**Finding the pressure that gives Na3SbSe4 (I-43m) a chosen maximum zone-centre phonon frequency without LO shift**

Here the pressure serves as the setting to be tuned. The goal is a maximum zone-centre phonon frequency without LO shift of 257.2 cm⁻¹ for Na3SbSe4 (I-43m), within 0.9 cm⁻¹, as calculated with PBEsol in VASP. The search is restricted to 0, 1.5, 3, 4.5 and 6 GPa, since runs are possible at these settings alone.

A first calculation is made at 1.5 GPa. It yields 252.3 cm⁻¹. The first value falls below the target. A second run at 4.5 GPa is needed to find the direction, and it gives 260.8 cm⁻¹. A straight line through the last two runs reaches the target at about 3.2 GPa. The nearest available setting is 3 GPa, which gives 256.6 cm⁻¹. With this result, the target of 257.2 cm⁻¹ is met within the tolerance. The search is complete.